### Finding the pressure at which Ti2Si3C5 (P3m1) reaches a target lattice parameter a

At which pressure does the lattice parameter a of Ti2Si3C5 (P3m1) come to 3.1565 Å, within 0.0020 Å? This is determined with r2SCAN in VASP. Calculations are available only at 0, 2, 4 and 8 GPa.

We start at 0 GPa, which gives 3.1712 Å. 4 GPa is chosen next because the value is too high and pressure usually shortens the lattice parameters. It gives 3.1506 Å. A straight line through the last two runs reaches the target at about 2.9 GPa. The nearest available setting, 2 GPa, gives 3.1607 Å. Between the neighbouring settings 2 GPa and 4 GPa the result passes the target of 3.1565 Å, yet neither run is within tolerance. The nearest result is 3.1607 Å, from 2 GPa. Interpolating linearly gives about 2.8 GPa for the target.